Candidates are 10 crystals that contain nitrogen. Want band gap at 1.14 eV, within 0.05 eV. PW91 in SIESTA, one at a time. Before these runs, all structures were relaxed with LDA. Known mean atomic mass for each candidate:

| candidate | mean atomic mass (u) |
|---|---|
| Si4GePbN8 (R3m) | 36.02 |
| ZrSi4GeN8 (R3m) | 27.73 |
| Y3In5N8 (Cmm2) | 59.55 |
| Y3Al5N8 (Cmm2) | 32.11 |
| Al4Ga4P3N5 (I-42m) | 34.36 |
| TaNbVN3 (P3m1) | 61.14 |
| TaNb3N4 (P3m1) | 64.46 |
| Al2Ga2P3N (I-42m) | 37.54 |
| Si3Ge9N16 (P1) | 34.36 |
| Y3Sc5N8 (Cmm2) | 37.72 |

Earlier results on crystals that contain nitrogen: as the mean atomic mass rises, the band gap mostly falls. A higher mean atomic mass usually means a smaller band gap. This guides which candidate to try.

Run 1 is TaNbVN3. Its band gap comes out at 0.00 eV.

This is below the target, so a crystal with a lower mean atomic mass is next: Y3Sc5N8, with 37.72 u. It gives 0.00 eV.

Too low a result points to a lower mean atomic mass, and ZrSi4GeN8, at 27.73 u, is calculated next, yielding 1.32 eV.

Linear estimate: mean atomic mass near 29.09 u. Nearest remaining candidate is Y3Al5N8, at 32.11 u. Got 1.11 eV.

Result for Y3Al5N8 is 1.11 eV, close enough to 1.14 eV. Search ends after four runs.